**Hunting for a particular effective electron mass among crystals of space group P3m1**

The task is to find, among 10 crystals of space group P3m1, one with an effective electron mass of 0.845 mₑ, give or take 0.030 mₑ. Candidates are calculated one by one with rSCAN in Quantum ESPRESSO. The crystal structures had already been relaxed with r2SCAN before these calculations were made.

Earlier calculations already give the band gap of each candidate, as the table below shows.

```
candidate,band gap (eV)
MgZrN2,2.6
B2PN,0.7
Sc5BN6,1.6
MgZnO2,2.3
ZrCdN2,1.5
LaScO3,4.0
NaAgCl2,2.5
AlBN2,4.2
Al5BN6,4.5
Mg2ZnCdO4,1.2
```

Previous results for crystals of space group P3m1 suggest a useful rule: where the band gap is larger, the effective electron mass is mostly larger too. The search makes use of this. For ZrCdN2, the first crystal calculated, the effective electron mass is 0.255 mₑ. The last result is too low. Going to a larger band gap means AlBN2, with 4.2 eV, and its result is 0.931 mₑ. A straight line through the last two results puts the target at a band gap of about 3.9 eV. The nearest of the remaining candidates is LaScO3, at 4.0 eV, and it gives 0.987 mₑ. Here the rule of thumb fails: the value for LaScO3 moves away from the target, so the band gap cannot be all that matters. The search carries on. Since the value is above the target, a crystal with a smaller band gap comes next. MgZrN2, whose band gap is 2.6 eV, yields 0.830 mₑ. This crystal is the one the search set out to find.